## Dependence of the mean nearest-neighbour distance of Si6Ge9Sn (P3m1) on strain along [0001] under uniaxial stress

The question is at which strain along [0001] under uniaxial stress the mean nearest-neighbour distance of Si6Ge9Sn (P3m1) comes to 2.4765 Å to within 0.0004 Å. It is answered by calculations with GFN1-xTB in tblite 0.8.0. Calculations can be carried out at the following settings only: -0.5, 0, +0.5 and +1 %.

First setting: 0 %. Result: 2.4714 Å. At this stage the result is too low, and stretching a crystal usually moves its atoms apart. Setting +1 % is therefore run next. It gives 2.4764 Å. This is within the tolerance, and the search ends.